The question addressed here is which of 9 crystals that contain lead has a transverse speed of sound of 2.62 km/s, within 0.06 km/s. The transverse speed of sound is calculated with SevenNet-l3i5 in SevenNet for one candidate at a time. Each candidate's mean atomic mass is available beforehand and is given in the following table.

| candidate | mean atomic mass (u) |
|---|---|
| Si6SnPb (P-42m) | 61.80 |
| Cd4PbSe5 (C2/m) | 105.17 |
| CaTi2PbO6 (Pmm2) | 43.90 |
| Ba2PbBiS6 (C2/m) | 88.32 |
| MgCdPb2Sb4 (I-4) | 129.77 |
| Sr2RuPbO6 (P4/mmm) | 57.95 |
| SrAl2PbO6 (P4/mmm) | 44.48 |
| Cr2CoPb (Heusler) | 92.53 |
| TaRuPb2O6 (P4/mmm) | 79.24 |

Previous results for crystals that contain lead suggest an opposing trend: where the mean atomic mass is higher, the transverse speed of sound is mostly lower, and the search draws on this. The search opens with Cd4PbSe5, for which the transverse speed of sound comes to 1.87 km/s. Because the value is below the target, TaRuPb2O6 is tried next, since its mean atomic mass of 79.24 u is lower. It returns 2.59 km/s. This is accordingly the crystal that the search set out to find.